### Selecting among crystals of space group P6_3/mmc by transverse speed of sound

Which of 10 crystals of space group P6_3/mmc has a transverse speed of sound of 3.23 km/s, within 0.10 km/s? We answer this by calculating the transverse speed of sound of one candidate after another with MACE-MPA-0 in MACE.

Values of volume per atom for all candidates, known from earlier calculations, are collected in the table below.

```
candidate  volume per atom (Å³)
LaZnPt2                  19.351
RbF                      27.864
ScN                      13.384
Cr2AlGe                  13.747
Li2AgP                   15.827
Nb4Al3C6                 11.439
AlCuO2                   10.317
NbNi3                    12.440
CuScO2                   13.064
AlInCu2O5                11.618
```

Among crystals of space group P6_3/mmc, a larger volume per atom mostly goes with a lower transverse speed of sound, according to earlier results. The search uses this trend.

For AlCuO2, the first candidate, the transverse speed of sound comes out as 3.87 km/s.

To lower the result, we select CuScO2, with a larger volume per atom of 13.064 Å³. Its value is 3.02 km/s.

From the last two results, a linear estimate suggests a volume per atom of about 12.385 Å³. Among the remaining crystals, NbNi3 (12.440 Å³) is closest, and its value is 3.27 km/s.

With a result matching 3.23 km/s, this crystal is the one sought, identified after three runs.